Target: a formation energy of -3.57 eV/atom, give or take 0.10 eV/atom. Candidates: 8 crystals that contain tantalum. Method: vdW-DF in SIESTA, one crystal per run. Known mean nearest-neighbour distances of the candidates, from earlier calculations:

| candidate | structure | mean nearest-neighbour distance (Å) |
|---|---|---|
| TaW2Mo | Pmmm | 2.7947 |
| MgTaO3 | cubic perovskite | 2.1775 |
| YTaO4 | P-4m2 | 2.1158 |
| YTaO4 | P2/c | 2.0000 |
| TaAl3Ni2 | P4/mmm | 2.5913 |
| TaZnO3 | cubic perovskite | 2.1726 |
| ScTaPb2O6 | Amm2 | 2.0889 |
| Ta2Nb4C3N3 | P3m1 | 2.2282 |

In earlier results for crystals that contain tantalum, mean nearest-neighbour distance and formation energy mostly rise together: a larger mean nearest-neighbour distance, a higher formation energy. That tells us where to look. YTaO4 (P-4m2) first. Its formation energy is -3.29 eV/atom. Too high. So next a crystal with a smaller mean nearest-neighbour distance: ScTaPb2O6, whose mean nearest-neighbour distance is 2.0889 Å. It gives -2.57 eV/atom. The result for ScTaPb2O6 moved away from the target, against the rule of thumb. So the mean nearest-neighbour distance is not all that counts. The search goes on. Since that is too high, we pick a crystal with a smaller mean nearest-neighbour distance, namely YTaO4 (P2/c) at 2.0000 Å. It gives -3.54 eV/atom. So this is the crystal we were looking for.